We look for the pressure at which ZrSnPb2O6 (I4/m) has a mean nearest-neighbour distance of 2.1633 Å, within 0.0030 Å, using PBEsol calculations in VASP 6.6.1. Calculations are available only at the following settings: 0, 4, 8 and 16 GPa.

A first calculation at 0 GPa yields 2.1792 Å.
So far the result is too high. It is known that pressure usually brings the atoms closer together. The search therefore continues with 4 GPa and obtains 2.1622 Å.
Here the result meets the tolerance, and the search ends.
Between the runs, an interpolation places 2.1633 Å at about 3.74 GPa.